## The band gap of crystals that contain germanium and the search for a set value

The search covers 12 crystals that contain germanium. Target: a band gap of 0.7 eV, within 0.1 eV. Each run is one MS2 calculation in VASP for one candidate. From earlier calculations, the volume per atom of each candidate is known:

| candidate | volume per atom (Å³) |
|---|---|
| Ca2Ge (antifluorite) | 30.6 |
| SiGe4 (I-4m2) | 22.3 |
| HfGeO4 (I-4m2) | 12.3 |
| Ge5Sn3 (P3m1) | 27.2 |
| ZrGeO4 (Pmn2_1) | 11.2 |
| SiGe (P3m1) | 21.4 |
| Cs2PtGe2 (P-3m1) | 45.0 |
| TiGe3O8 (Immm) | 9.8 |
| Nb2W2Si3Ge (Pmm2) | 15.4 |
| ZrSi2GeO8 (C2/m) | 9.4 |
| GeSn2 (fluorite) | 26.7 |
| Si4Ge4SnC (R3m) | 20.4 |

Earlier results for crystals that contain germanium give a useful rule. A larger volume per atom mostly comes with a smaller band gap. So the volume per atom guides the choice.

First candidate: SiGe. Result: 1.0 eV. Since the result is too high, we choose a crystal with a larger volume per atom. This is SiGe4, at 22.3 Å³. Its result is 0.7 eV. That matches the target. The search stops here.